To find at which biaxial strain in the (0001) plane the mean nearest-neighbour distance of ZnCdTe2 (P3m1) comes to 2.6645 Å, within 0.0030 Å, we ran calculations with PBEsol in VASP 6.6.1. Only the settings -3, -1.5, 0, +1.5 and +3 % can be used for the calculations.

A first run at 0 % gives 2.6793 Å. The value so far is too high. Since stretching a crystal usually moves its atoms apart, the next run moves to -1.5 %, which gives 2.6661 Å. With this result inside the tolerance, the search for 2.6645 Å is complete after two runs.